For NaScO2 (R-3m), we searched for the biaxial strain in the (0001) plane yielding a minimum direct gap of 4.56 eV within 0.01 eV, with each run calculated at the rev-vdW-DF2 level in CP2K. Runs can be carried out only at 0, +1.5, +3 and +4.5 %, with no intermediate settings.

Starting at 0 %, we obtain 4.73 eV. With the first run placed at one end of the range of settings and its result too high, all remaining candidates lie on a single side. Among them, +3 % comes next, and it gives 4.56 eV. With this result inside the tolerance, the search stops, having taken two runs in total.